Matching a wanted change in volume per atom among point defects in crystals that contain selenium

Among 10 point defects in crystals that contain selenium, we search for one with a change in volume per atom of 0.359 %, within 0.040 %, calculating each candidate in turn with PBE+D3(BJ) in VASP. Earlier work has calculated the distance to the site's neighbours for all candidates. The table lists them.

| candidate | crystal structure | defect | mean distance to neighbours (Å) |
|---|---|---|---|
| NbWSe2S2 | P-6m2 | 25% Br | 2.63 |
| PtTeSe | P3m1 | S-doped, cell of 27 atoms | 2.50 |
| Sb4Se3SI4 | Pm | P-doped, cell of 24 atoms | 2.62 |
| GaIn3Se2S2 | P3m1 | Te-doped, cell of 32 atoms | 2.79 |
| Mo4Se3S5 | Pm | 10% Cl | 2.50 |
| NbWSe4 | Pmma | Sb-doped, cell of 24 atoms | 2.82 |
| Hf2TeSe3 | P3m1 | Cl-doped, cell of 24 atoms | 2.71 |
| Zr2HfSeS5 | P3m1 | Br-doped, cell of 36 atoms | 2.78 |
| BiSbTe2Se | R3m | 7.14% I, +1.5% biaxial strain in the (0001) plane | 3.22 |
| Sn2Se3S | P3m1 | Sb-doped, cell of 24 atoms | 2.76 |

Among point defects in crystals that contain selenium, a larger distance to the site's neighbours mostly goes with a larger change in volume per atom, according to earlier results. The search uses this to pick its next candidate. The first candidate is Sb-doped Sn2Se3S, and its change in volume per atom comes out at 0.059 %. To raise the value, we try Sb-doped NbWSe4, with a distance to the site's neighbours of 2.82 Å, which is larger. It returns 0.335 %. This is the crystal the search is after, found after two runs.